## Search over biaxial strain in the (001) plane for a specified minimum direct gap of GaB2N3 (Imm2)

This entry records a search for the biaxial strain in the (001) plane at which GaB2N3 (Imm2) has a minimum direct gap of 3.700 eV, to within 0.006 eV. All runs use rSCAN in VASP. The geometries were not relaxed in these calculations but taken from an earlier relaxation with PBEsol. The accessible settings are limited to -1.6, -0.8, 0, +0.8 and +1.6 %, and the answer is therefore confined to these values.

Starting at 0 %, the calculation yielded 3.672 eV. As the value is too low and the direction is not yet known, a second point was calculated at +0.8 %. The result was 3.644 eV. A straight line through the last two runs reaches the target at about -0.80 %. The nearest available setting, -0.8 %, gave 3.703 eV. The result agrees with the target of 3.700 eV within the tolerance, so no further runs are needed. The search took three runs.

All runs mentioned so far are summarised below, in the order they were made.

\begin{tabular}{lr}
\hline
strain (\%) & minimum direct gap (eV) \\
\hline
0 & 3.672 \\
0.8 & 3.644 \\
-0.8 & 3.703 \\
\hline
\end{tabular}